### Tuning the density of In4SbAs2P (Pmm2) by share of In replaced by Ga

The goal is a density of 5.045 g/cm³ for In4SbAs2P (Pmm2), within 0.010 g/cm³. We vary the share of In replaced by Ga and calculate with MACE-MPA-0 in MACE 0.3.16. Calculations are available only at 0, 25, 50, 75 and 100 %.

At 25 %, the result is 5.176 g/cm³. This exceeds the target. A single run gives no direction. At 50 %, the result is 5.108 g/cm³. A straight line through the last two runs reaches the target at about 73 %. The nearest available setting is 75 %. It gives 5.039 g/cm³. The tolerance is met, and the search ends here.